Using the unnamed code with revPBE, we search for the strain along [110] under uniaxial stress that brings the mean nearest-neighbour distance of Si3Sn (P-4m2) to 2.470 Å within 0.001 Å. Calculations are available only at 0, +0.75, +1.5 and +2.25 %.

A first calculation at 0 % yields 2.467 Å. The result so far is too low. Given that stretching a crystal usually moves its atoms apart, +1.5 % is run next and yields 2.474 Å. A straight line through the last two runs reaches the target at about +0.64 %. The nearest available setting, +0.75 %, gives 2.470 Å. This meets the target of 2.470 Å within tolerance, ending the search after three runs.